This section describes a search for the biaxial strain in the (001) plane that brings the density of Ni2Pd2SiGe3 (Pm) to 7.88 g/cm³, within a tolerance of 0.01 g/cm³. All runs used PW91 in SIESTA 5.4.2. Only the settings 0, +1, +2 and +3 % are accessible in these calculations.

A first run at 0 % gives 7.99 g/cm³. At this point the value is too high. It is known that stretching a crystal usually lowers its density. Following this, we chose +1 %, which gives 7.94 g/cm³. The linear estimate based on the last two runs is about +2.2 %. At +2 %, the nearest setting available, the result is 7.88 g/cm³. This is within the tolerance, so the search is complete.